The question here is which biaxial strain in the (001) plane gives W2Si3Ge (Cm) a density of 10.531 g/cm³, within 0.030 g/cm³. I calculated it with MACE-MPA-0 in MACE. I have -3.6, -2.4, -1.2 and 0 % to choose from when setting up runs, and nothing in between.

At 0 % the result is 10.428 g/cm³.

The result so far is too low. Since stretching a crystal usually lowers its density, I moved to -1.2 %, which gives 10.591 g/cm³. No available setting hits the target. The results for -1.2 % and 0 % bracket 10.531 g/cm³, yet both miss the tolerance. I note -1.2 % as the closest, at 10.591 g/cm³, and a linear interpolation puts the target at roughly -0.8 %.